# Finding the shear strain between [001] and [110] that gives GaSb (zinc blende) a chosen band gap

For GaSb (zinc blende), which shear strain between [001] and [110] gives a band gap of 1.412 eV, within 0.008 eV? We answer this with calculations in VASP, using PBE0. The choice of settings is limited to 0, +1.2, +2.4 and +3.6 %, and no further values can be calculated.

A first calculation at 0 % yields 1.461 eV. With the first setting already at the limit of the range and its result too high, every remaining candidate lies on one side. Next in line is +2.4 %, with a result of 1.358 eV. A linear estimate from the last two runs puts the target at roughly +1.1 %. We therefore run at +1.2 %, the closest available setting, and obtain 1.411 eV. Since this is close enough to 1.412 eV, the search ends at this point.